Screening crystals of space group P-3m1 that contain phosphorus for a target minimum direct gap

This search goes through 10 crystals of space group P-3m1 that contain phosphorus, one at a time, until one shows a minimum direct gap of 1.29 eV within 0.09 eV. Method: r2SCAN in GPAW. Each candidate and its volume per atom, computed earlier:

| candidate | volume per atom (Å³) |
|---|---|
| CaCd2P2 | 22.4 |
| CaPb2P2 | 28.0 |
| CaMg2P2 | 21.6 |
| BaCd2P2 | 25.8 |
| MgBe2P2 | 14.3 |
| Ca3P2 | 26.6 |
| CaZn2P2 | 19.0 |
| CaBe2P2 | 16.1 |
| Mg3P2 | 19.4 |
| Zr2P2S | 19.7 |

The choice follows earlier results for crystals of space group P-3m1 that contain phosphorus: those with a larger volume per atom mostly have a smaller minimum direct gap. A first calculation for MgBe2P2 gives 3.12 eV. The value lies above the target. A larger volume per atom is called for, and CaCd2P2, at 22.4 Å³, gives 1.31 eV. This is the crystal sought, and the search ends.